## Which of the crystals of space group Fmmm reaches the wanted maximum zone-centre phonon frequency without LO shift

Among 10 crystals of space group Fmmm, which has a maximum zone-centre phonon frequency without LO shift of 368.7 cm⁻¹, within 2.0 cm⁻¹? To find out, we calculated the maximum zone-centre phonon frequency without LO shift of one candidate at a time with EAM in LAMMPS 22 Jul 2025. For each candidate, the mean nearest-neighbour distance is already known from earlier calculations, as listed below.

| candidate | mean nearest-neighbour distance (Å) |
|---|---|
| Fe2Co3Ni3 | 2.508 |
| Fe3Ni2 | 2.427 |
| AlW6 | 2.732 |
| TaMo6 | 2.729 |
| Ag2Mo5 | 2.724 |
| WMo2 | 2.735 |
| W6Mo | 2.739 |
| W4Mo3 | 2.738 |
| Fe2Co3Pt3 | 2.583 |
| Fe2Co3Pd3 | 2.621 |

In earlier results for crystals of space group Fmmm, the mean nearest-neighbour distance and the maximum zone-centre phonon frequency without LO shift mostly move in opposite directions, so that a larger mean nearest-neighbour distance goes with a lower maximum zone-centre phonon frequency without LO shift. We use this to pick candidates. Starting with Fe2Co3Pt3, we obtain a maximum zone-centre phonon frequency without LO shift of 257.1 cm⁻¹. This is below the target, so we turned to Fe3Ni2, whose mean nearest-neighbour distance of 2.427 Å is smaller. Its result is 369.2 cm⁻¹. The search is complete: this is the crystal being looked for.